For InCuAgSn (P3m1), which biaxial strain in the (10-10) plane gives a density of 7.84 g/cm³, within 0.01 g/cm³? Each run is a PBEsol calculation in VASP. The calculations can be done at 0, +1, +2 and +3 % and at no other setting.

The search begins at +2 %, with a result of 7.92 g/cm³.

Because stretching a crystal usually lowers its density and the current value is too high, the next setting to try is +3 %. This yields 7.84 g/cm³. The tolerance is met. The search stops here.